The search looks among 14 crystals of space group C222 for one with a density of 5.66 g/cm³, within 0.20 g/cm³. Candidates are calculated one by one with PET-OMat-S in UPET. Known values of the mean atomic mass for all candidates are given below.

| candidate | mean atomic mass (u) |
|---|---|
| Zr2TiTaSi8 | 53 |
| ZrTi2NbSi6Ge2 | 49 |
| Ti2NbVO8 | 31 |
| InGe2Sb3Se8 | 90 |
| AgAuSn8 | 125 |
| WMo2Si6 | 60 |
| Si2SnO6 | 30 |
| ScGe2Sb3Se8 | 85 |
| Ta2MoSi6 | 70 |
| Na2Zn3GeAs4 | 61 |
| Zn3Te2Se | 88 |
| Lu2Fe3NiB4C2 | 54 |
| Al3As2P | 44 |
| ZrTi2MoO8 | 34 |

Earlier results for crystals of space group C222 show that those with a higher mean atomic mass mostly have a higher density. This trend guided the choice of candidates. First, WMo2Si6 is calculated: 7.41 g/cm³. With the value too high, the next candidate is ZrTi2MoO8, with a lower mean atomic mass (34 u). It yields 4.41 g/cm³. A straight line through the last two results puts the target at a mean atomic mass of about 45 u. Al3As2P comes nearest among those left, at 44 u, and gives 3.20 g/cm³. Contrary to the rule, Al3As2P leads away from the target. The mean atomic mass alone does not decide the outcome, and the search continues. With the value too low, the next candidate is Lu2Fe3NiB4C2, with a higher mean atomic mass (54 u). It yields 8.33 g/cm³. The last two results, joined by a straight line, point to a mean atomic mass of about 49 u. ZrTi2NbSi6Ge2, at 49 u, is the closest left and gives 5.32 g/cm³. The result falls short of the target. Zr2TiTaSi8, whose mean atomic mass is higher at 53 u, follows and gives 5.66 g/cm³. The search ends with this crystal, which meets the target of 5.66 g/cm³ after six runs.